The question considered is which strain along [100] under uniaxial stress brings the volume per atom of HfTi2WO8 (Pmmm) to 11.29 Å³, with a tolerance of 0.01 Å³. It is answered by PBEsol calculations in GPAW. Calculations are available only at the following settings: -1, 0, +1 and +2 %.

The first run, at 0 %, gives 11.22 Å³.

As stretching a crystal usually gives it more volume, and the value obtained so far was too low, the search continued with +2 %. The result was 11.29 Å³.

The result is close enough to 11.29 Å³, so no further runs are needed. The search took two runs.